Among 13 films that contain cobalt, the aim is to find one with a density of states near the Fermi level of 0.59 states/eV per atom, within 0.03 states/eV per atom, by calculating the density of states near the Fermi level with PBEsol in VASP 6.6.1 for one candidate after another. The mean nearest-neighbour distance of each candidate is known from earlier calculations and is listed below.

```
candidate       crystal structure                     film  mean nearest-neighbour distance (Å)
CoCuSn2(11-20)              P-3m1                    4.0 Å                               2.4918
FeCoB2(010)                Pmc2_1                    7.8 Å                               1.9112
CoB(010)                     Cmcm                   10.7 Å                               1.9486
CoPt(110)                       –   8 Å, Co at the surface                               2.5340
Co3Pt(111)             Cu3Au type                    4.2 Å                               2.4160
Co3Se4(001)                  C2/m                    5.3 Å                               2.1833
Co2PtSi6(001)                Immm                   11.4 Å                               2.2946
CoNi2Si6(100)                Immm                    5.7 Å                               2.2992
CoNiPd2(110)                 Pmm2                    8.5 Å                               2.4670
Fe2Co4Pd3(001)                  –  12 Å, Fe at the surface                               2.4797
CoSi2(311)               fluorite                    4.8 Å                               2.2556
CoNiPdPt(110)                P4mm                    7.5 Å                               2.5200
CoNiSi4(001)                 C2/m                    6.4 Å                               2.2819
```

For films that contain cobalt, earlier results indicate that the density of states near the Fermi level is mostly higher where the mean nearest-neighbour distance is larger. The search uses this as a guide.

The first candidate is CoCuSn2(11-20), and its density of states near the Fermi level comes out as 0.88 states/eV per atom. Since the result is too high, the next candidate has a smaller mean nearest-neighbour distance. This is CoNi2Si6(100), at 2.2992 Å, and it gives 0.57 states/eV per atom. Since this is within the tolerance of the target value, this crystal is the one that was looked for, found after two runs.